Which of 13 elemental crystals has an elastic constant C44 of 60 GPa, within 7 GPa? To find out, I calculated the elastic constant C44 with r2SCAN in GPAW 26.7.0 for one candidate after another.

Here are the candidates with their mean nearest-neighbour distance, as found in earlier calculations:

| candidate | structure | mean nearest-neighbour distance (Å) |
|---|---|---|
| Te | P3_121 | 2.822 |
| K | bcc | 4.582 |
| Ni | fcc | 2.462 |
| Al | P6_3/mmc | 2.822 |
| Ti | bcc | 2.819 |
| Ca | bcc | 3.833 |
| Si | I4/mmm | 2.346 |
| Ti | P6/mmm | 2.698 |
| Li | fcc | 3.102 |
| Tl | hcp | 3.410 |
| Te | Pm-3m | 3.181 |
| Rh | fcc | 2.702 |
| Ir | fcc | 2.720 |

In my earlier results for elemental crystals, those with a larger mean nearest-neighbour distance mostly have a lower elastic constant C44. I used this to guide the choice, but only within elemental crystals.

The first candidate was Ti (bcc). Its elastic constant C44 came out as 6 GPa.

The result was below the target, so the next run was Ni, with its smaller mean nearest-neighbour distance of 2.462 Å. It gave 148 GPa.

From a linear estimate through the last two results, the target lies near a mean nearest-neighbour distance of 2.683 Å. The closest remaining candidate is Ti (P6/mmm), at 2.698 Å. It gave 65 GPa.

The value is close enough to 60 GPa, so this crystal is the one I wanted, found after three runs.